Which of 11 crystals that contain molybdenum has a mean nearest-neighbour distance of 2.2084 Å, within 0.0200 Å? We calculate the mean nearest-neighbour distance one candidate at a time with SevenNet-l3i5 in SevenNet.

The mean atomic masses of all candidates are available beforehand and listed here:

```
candidate           mean atomic mass (u)
Mn2Co4WMoP4 (Pm)                      62
TaMo2N3 (P-3m1)                       69
W2MoSi5Ge (Cm)                        75
Mo3SiC4 (P-43m)                       45
TiMoC2 (R-3m)                         42
VMoN2 (P4/mmm)                        44
WMoN2 (P-3m1)                         77
TaWMo2Si8 (Cmm2)                      65
WMo3 (Immm)                          118
HfMo2N3 (P6_3/mmc)                    69
RuMoCN (P3m1)                         56
```

Earlier results for crystals that contain molybdenum point to a trend. A higher mean atomic mass mostly comes with a larger mean nearest-neighbour distance, so we pick candidates accordingly.

1. Candidate one: Mo3SiC4. Result: 1.9045 Å.
2. Because the result is too low, TaMo2N3 is calculated next. Its mean atomic mass of 69 u is higher, and it yields 2.1120 Å.
3. From the last two results, a linear estimate places the target at a mean atomic mass of about 80 u. Among the candidates left, WMoN2 with 77 u is nearest. It gives 2.1978 Å.

The value is within the tolerance, so the search ends with this crystal after three runs.